**Matching a prescribed shear modulus within a set of crystals that contain palladium**

I want to find, among 11 crystals that contain palladium, one with a shear modulus of 49.75 GPa, within 1.00 GPa. I compute the candidates one after another with EAM in LAMMPS.

Earlier calculations give the following mean nearest-neighbour distance for the candidates.

```
candidate,structure,mean nearest-neighbour distance (Å)
Au3Pd2,C2/m,2.8178
Pd2Pt7,P-31m,2.7526
Au4Pd,C2/m,2.8417
Ni2Pd,Immm,2.5617
NiPd,P4/mmm,2.6328
CoNi3Pd2,Amm2,2.5280
CoNi3Pd4,R3m,2.5997
Au5Pd3,P4mm,2.8070
Fe4Pd,I4/mmm,2.4891
CoCuAu2Pd2,Pm,2.6604
Fe2Ni2PdPt3,Pmmm,2.5971
```

Among crystals that contain palladium, a larger mean nearest-neighbour distance has mostly gone with a lower shear modulus in earlier results. I let this guide my choice.

My first calculation is for CoCuAu2Pd2. It gives 43.59 GPa.

Since the result falls short of the target, I choose Fe2Ni2PdPt3, with a smaller mean nearest-neighbour distance of 2.5971 Å. It yields 54.13 GPa.

The linear estimate points to a mean nearest-neighbour distance of about 2.6234 Å. I take NiPd, whose mean nearest-neighbour distance of 2.6328 Å is nearest among the remaining ones, and get 49.43 GPa.

With this crystal the target is met, and I end the search after three runs.